Finding the pressure that gives CdSiAsCl (P3m1) the wanted lattice parameter a

To find out at which pressure the lattice parameter a of CdSiAsCl (P3m1) equals 3.95 Å within 0.01 Å, a series of vdW-DF-C09 runs was made in SIESTA. Keep in mind that results exist only at 0, 2, 4 and 6 GPa.

A first calculation at 0 GPa comes out at 4.14 Å. So far the result is too high. We know that pressure usually shortens the lattice parameters, so the search moves to 4 GPa. That run gives 4.01 Å.

From the last two runs, a linear estimate gives roughly 5.8 GPa. The next run is at 6 GPa, the nearest available, and gives 3.95 Å. That result is within the tolerance, which ends the search.

To keep track, the runs above are listed again in the table, in the same order in which they were made.

```
pressure (GPa)  a (Å)
0                4.14
4                4.01
6                3.95
```